Pressure as a means of setting the lattice parameter c of Nb3WO8 (Cmmm)

The question addressed here is what pressure gives Nb3WO8 (Cmmm) a lattice parameter c of 5.624 Å, within 0.006 Å. It is answered by a sequence of PET-MAD-S 1.6 calculations in UPET. Calculations are available only at the following settings: 0, 3, 6, 9 and 12 GPa.

A first calculation at 0 GPa returns 5.669 Å. So far the result is too high. It is known that pressure usually shortens the lattice parameters. The search therefore moves to 3 GPa, which yields 5.639 Å. Although the last step brought the value closer to the target, it was insufficient, and a run at 9 GPa, further along, follows. It yields 5.584 Å. A straight line through the last two runs reaches the target at about 4.6 GPa. The nearest available setting is 6 GPa, which gives 5.611 Å. Between the neighbouring settings 3 GPa and 6 GPa the result passes the target of 5.624 Å, but neither setting comes within the tolerance. The setting 6 GPa gives the closest value, 5.611 Å. Interpolating linearly, the target would be reached at roughly 4.6 GPa.